Among 12 films that contain oxygen, which has an electron affinity of 4.05 eV? We accept a deviation of 0.10 eV. The electron affinity comes from LDA calculations in CP2K 2026.2, one candidate at a time. The structures were relaxed beforehand with r2SCAN. The table below shows the band gap of each candidate, as found in earlier calculations.

```
candidate,crystal structure,film,band gap (eV)
CdHClO(11-20),P6_3mc,5.5 Å,2.725
V2O5(010),Pmmn,5.8 Å,1.405
ScGaO3(001),Pnma,5.0 Å,2.846
LaSO(110),Cmce,8.0 Å,1.788
ZnO(110),zinc blende,6.4 Å,1.345
LaCO(010),C2/m,5.9 Å,2.704
TiO2(001),C2/m,12.5 Å,2.385
Ga2O3(001),C2/m,22.6 Å,1.050
ZnSnO3(0001),R-3,9.4 Å,1.962
ScInO3(0001),R-3,14.3 Å,2.815
ScGaCu2O4(11-20),P-3m1,6.2 Å,0.986
ScOF(010),P2_1/c,10.2 Å,2.840
```

Earlier results for films that contain oxygen link the two properties: a larger band gap usually means a smaller electron affinity. We use this to choose. ZnSnO3(0001) is tried first. Its electron affinity is 5.28 eV. This lies above the target. We move to a larger band gap and pick TiO2(001) (2.385 eV). It gives 4.83 eV. The result exceeds the target, so a larger band gap is needed. CdHClO(11-20) has 2.725 eV and gives 4.80 eV. The value is too high. Next comes ScGaO3(001), whose band gap is larger, at 2.846 eV. It gives 4.05 eV. The target was 4.05 eV, and this crystal meets it. We stop after four runs.